How a crystal with a target Young's modulus is picked out from crystals of space group P-3m1

The task is to find which of 10 crystals of space group P-3m1 has a Young's modulus of 146.39 GPa, within 10.00 GPa. For this, the Young's modulus of one candidate after another is calculated with PBEsol, using VASP.

The mean nearest-neighbour distance of each candidate is known from earlier calculations and is listed in the following table.

| candidate | mean nearest-neighbour distance (Å) |
|---|---|
| TaNb2C3 | 2.22 |
| Lu2O3 | 2.22 |
| Pb3Te2S | 3.10 |
| NiPdSn2 | 2.61 |
| Si2Ge | 2.36 |
| ScAl2InO6 | 1.92 |
| Zr3C2N | 2.30 |
| Sc5InN6 | 2.24 |
| Sr3HfTi2O9 | 2.12 |
| Ca3Sb2 | 3.15 |

For crystals of space group P-3m1, the mean nearest-neighbour distance and the Young's modulus have mostly moved in opposite directions in earlier results: a larger mean nearest-neighbour distance went with a lower Young's modulus. The next candidate is chosen on this basis.

The search is started with Ca3Sb2. Its Young's modulus comes out as 43.15 GPa.

The value is too low. The next candidate is therefore NiPdSn2, whose mean nearest-neighbour distance of 2.61 Å is smaller, and 116.01 GPa is found for it.

A straight line through the last two results puts the target at a mean nearest-neighbour distance of about 2.38 Å. Of the remaining candidates, Si2Ge comes nearest, with 2.36 Å, and gives 143.67 GPa.

With this crystal the target is reached, so no further candidates need to be calculated.